SiGeO4 (P321): locating a target minimum direct gap as a function of pressure

The pressure at which the minimum direct gap of SiGeO4 (P321) reaches 4.82 eV, within 0.02 eV, is determined from r2SCAN calculations performed with VASP. Calculations were restricted to 0, 3, 6 and 9 GPa.

At 0 GPa, a value of 4.62 eV is obtained.

The value from the first run at an extreme setting was found to be too low, which left settings on one side only. 6 GPa was taken next and gave 4.95 eV.

A linear estimate from the last two runs places the target near 3.6 GPa, so the closest available setting, 3 GPa, is used next and yields 4.81 eV.

The tolerance is therefore satisfied, and the search was completed after three runs.